At which share of P replaced by As does the maximum zone-centre vibration frequency of AlGa2P3 (I-4m2) reach 454.9 cm⁻¹, within 4.0 cm⁻¹? Calculations with r2SCAN in the unnamed plane-wave code answer this. We can run the calculation at 0, 33.3, 50, 83.3 and 100 % only.

First run: 83.3 %. Result: 388.7 cm⁻¹. The value is below the target. The direction is not yet known. A second run at 50 % gives 431.9 cm⁻¹. A straight line through the last two runs reaches the target at about 32 %. The nearest available setting is 33.3 %. It gives 438.3 cm⁻¹. The last step helped, but more is needed. So the next run is at 0 %. It gives 453.1 cm⁻¹. This is within the tolerance of the target value. We stop here after four runs.